We search 9 crystals that contain vanadium for a band gap of 1.839 eV, allowing 0.100 eV. One candidate at a time is calculated with HSE06 in VASP. All calculations start from structures that had been relaxed with PBE.

The following table gives the known mean atomic mass for every candidate.

| candidate | mean atomic mass (u) |
|---|---|
| TaVO5 (Pm) | 44.6 |
| VAgO3 (Fd-3m) | 41.4 |
| VCrO4 (Cmcm) | 27.8 |
| HfV2MoO8 (Cmmm) | 42.0 |
| VIn2CS (P-6m2) | 64.9 |
| VAsO4 (Cmcm) | 31.6 |
| KVH3 (cubic perovskite) | 18.6 |
| VCrO4 (Cmmm) | 27.8 |
| VWO4 (Cmmm) | 49.8 |

The choice of candidate rests on a trend from earlier results for crystals that contain vanadium. Those with a higher mean atomic mass mostly show a smaller band gap.

1. First comes VIn2CS, whose band gap is 0.000 eV.
2. Below the target: the next choice is VWO4, with a lower mean atomic mass of 49.8 u, giving 0.000 eV.
3. Too low, so we move to a lower mean atomic mass. For VAsO4, with 31.6 u, the result is 2.969 eV.
4. A straight line through the last two points reaches the target at a mean atomic mass near 38.5 u. Closest among the rest is VAgO3, with 41.4 u, giving 1.932 eV.

That meets the tolerance. The search ends here after four runs.